## Locating the biaxial strain in the (0001) plane at which MnFeCo9Pt (P3m1) attains a given volume per atom

The task is to find the biaxial strain in the (0001) plane that brings the volume per atom of MnFeCo9Pt (P3m1) to 11.768 Å³ within 0.030 Å³. To this end, calculations were performed with PBE in VASP 6.6.1. Runs are possible at -2, -1, 0, +1 and +2 % and at no other settings.

The initial run was made at 0 % and produced 11.609 Å³. It is established that stretching a crystal usually gives it more volume. Given that the value so far is too low, the next setting to examine is +2 %, and its result is 11.938 Å³. A linear estimate from the last two results places the target at about +1.0 %. The run was made at +1 %, the closest setting available, and yielded 11.775 Å³. The tolerance is met, and the search is accordingly closed.